### Tuning the lattice parameter a of CaAgAs (P-62m) through the share of As replaced by P

Which share of As replaced by P brings the lattice parameter a of CaAgAs (P-62m) to 7.10 Å, give or take 0.01 Å? Runs with r2SCAN in VASP 6.6.1 settle it. The available runs cover 0, 33.3, 66.7 and 100 % and nothing in between.

The first run, at 0 %, gives 7.21 Å. An extreme setting was tried first, and the result was too high. The settings on the far side of it do not exist, so the search turns to 66.7 %. This run gives 7.10 Å. This result falls inside the tolerance, and the search stops here.